This search looks for the biaxial strain in the (100) plane that gives NiPd2PtSi2 (P-4m2) a density of states near the Fermi level of 0.543 states/eV per atom, within 0.004 states/eV per atom. All runs use PBE in Quantum ESPRESSO. The crystal structures were relaxed beforehand with PBEsol. The choice is limited to -1.5, -0.75, 0, +0.75 and +1.5 %. Runs at other settings are not possible.

First setting 0 %. The value comes out as 0.502 states/eV per atom. This is too low. One run does not show which way to go, so a second run is made at -0.75 %. It gives 0.478 states/eV per atom. A straight line through the last two runs reaches the target at about +1.28 %. The nearest available setting is +1.5 %. It gives 0.541 states/eV per atom. The target was 0.543 states/eV per atom. This result is within the tolerance. No further runs are needed.